The question is at which biaxial strain in the (010) plane the strain normal to the plane of Si2GeC (Cm) comes to -2.013 %, within 0.200 %. The runs use PBEsol in GPAW. The choice of setting is limited to -2, -1, +1 and +2 %.

Run 1 is at -2 %. It gives 2.076 %.
Result so far: too high. From physics, a crystal that is stretched in a plane usually gets thinner across it. The search therefore continues with -1 %, which gives 1.014 %.
The last two runs define a straight line. It meets the target near +1.9 %. The closest setting is +2 %, which gives -1.878 %.
The setting +2 % gives -1.878 %, which meets the target. The search used three runs.

The runs are collected in the table below. The order is that of execution.

| strain (%) | normal strain (%) |
|---|---|
| -2 | 2.076 |
| -1 | 1.014 |
| 2 | -1.878 |